We search for the share of N replaced by C that brings the lattice parameter a of NbN (NiAs type) to 3.123 Å ± 0.003 Å, using SevenNet-0 in SevenNet. The accessible settings are limited to 0, 12.5, 50, 87.5 and 100 %.

We start at 12.5 % and obtain 3.059 Å. The value is below the target. To see the direction of change, the next run is at 0 %, which gives 3.049 Å. A straight line through the last two results puts the target near 92 %. We run the nearest available setting, 87.5 %, and get 3.124 Å. The run at 87.5 % gives 3.124 Å, which is close enough to 3.123 Å. In total, three runs were needed.